Locating a chosen elastic constant C33 among crystals that contain nickel

We screen 14 crystals that contain nickel for an elastic constant C33 of 127.03 GPa, with a tolerance of 10.00 GPa. Each calculation uses PET-OMat-S in UPET and treats a single candidate. For each candidate, the volume per atom is known from previous calculations. These values are shown below.

| candidate | structure | volume per atom (Å³) |
|---|---|---|
| Ta3Ni4 | R-3 | 14.0 |
| Fe2Ni3 | I4/mmm | 11.4 |
| Ni6Si2C | P-62m | 10.2 |
| Fe4CoNi5 | P4/mmm | 11.1 |
| Na2NiCl4 | I4_1/amd | 23.9 |
| Al3Ni12Hg | P4/mmm | 11.7 |
| Ni3Sn2PCl | R3m | 16.8 |
| SrGaNi2Si | I4mm | 17.6 |
| FeCo2Ni | I4/mmm | 11.1 |
| NiIrGe | P6_3/mmc | 13.7 |
| CoNi3Cu8Ag4 | P3m1 | 13.2 |
| CoNiB2 | P4/mmm | 7.8 |
| ZrCo6NiGe5 | P-6m2 | 13.0 |
| Fe5NiTe6 | P-3m1 | 18.3 |

In earlier results for crystals that contain nickel, a larger volume per atom usually accompanies a lower elastic constant C33. Candidates are chosen with this in mind.

1. The first candidate is Fe4CoNi5. Its elastic constant C33 comes out as 280.37 GPa.
2. The value lies above the target, so we move to a larger volume per atom. Ni3Sn2PCl has 16.8 Å³ and gives 120.73 GPa.

The search is complete after two runs, as this crystal meets the target within the tolerance.